This experiment searches 9 crystals of space group P3m1 for a Debye temperature of 366 K, allowing 20 K either way. Each candidate is calculated separately with PBEsol+D3(BJ), using SIESTA 5.4.2. For each candidate, the table lists the volume per atom obtained in earlier calculations.

```
candidate,volume per atom (Å³)
Al3P2N,16.6
Ga3As2P,21.6
AlInP2,22.6
Cd2HgSe3,27.3
InAlN2,12.8
Cd2HgTe3,32.7
Al2PN,14.8
AlIn5P6,24.3
GeSiC2,11.1
```

In earlier results for crystals of space group P3m1, those with a larger volume per atom mostly had a lower Debye temperature. This trend is used to decide which candidate to try next.

Al3P2N is calculated first, and its Debye temperature is 564 K. Because the last result exceeds the target, AlInP2 is taken next for its larger volume per atom of 22.6 Å³. Its result is 368 K. This crystal is the one that was looked for, so the search ends here.